# AlGa2Sb2As (P3m1): setting the maximum zone-centre phonon frequency without LO shift by biaxial strain in the (0001) plane

The goal is the biaxial strain in the (0001) plane at which AlGa2Sb2As (P3m1) has a maximum zone-centre phonon frequency without LO shift of 310.9 cm⁻¹, to within 0.4 cm⁻¹. Runs use SevenNet-l3i5 in SevenNet 0.13.0. Runs are only possible at the settings 0, +0.5, +1 and +1.5 %.

Starting at 0 %, the result is 316.5 cm⁻¹. +0.5 % is tried next and gives 313.5 cm⁻¹. It was the only direction left, because the first run used an extreme setting and its value was too high.

The last two runs, joined by a straight line, point to about +0.93 %. The closest setting we can use is +1 %, giving 310.7 cm⁻¹. This matches the target of 310.9 cm⁻¹ within tolerance. The search stops after three runs.